# A screen of crystals of four elements by Debye temperature

Among 13 crystals of four elements, one was sought with a Debye temperature of 168.00 K, within 20.00 K. The PBEsol calculations, run in VASP 6.6.1, took one candidate at a time. The mean atomic mass was already known for every candidate, as the table below lists.

```
candidate   structure  mean atomic mass (u)
Mg4SiSnO8        P3m1                 26.57
V2ZnCdO7           C2                 35.61
Ga4SbAs2P         R3m                 72.68
CsRbGe2I6          Pm                112.50
Al4Sb2AsP        Pmm2                 57.17
CdAg2SiTe4      I-42m                108.33
Sr2HfFeO6       Fm-3m                 50.56
GaIn3As3P         R3m                 83.74
LiBePS4           I-4                 25.02
Al2NiAgRu        I4mm                 64.32
KLiZnTe2        I-4m2                 73.32
Mg4TiSiO8       F-43m                 21.51
Li2TaNbO6         R-3                 38.37
```

The choice of candidates drew on a pattern seen earlier in crystals of four elements: where the mean atomic mass was higher, the Debye temperature was mostly lower.

The first candidate was Al4Sb2AsP, with a Debye temperature of 341.28 K. That was too high, so the next candidate had a higher mean atomic mass: GaIn3As3P, with 83.74 u. It gave 263.28 K. Since the value was above the target, CdAg2SiTe4 was tried next, with a higher mean atomic mass of 108.33 u. The result was 172.02 K. With that result, the search had found its crystal after three runs.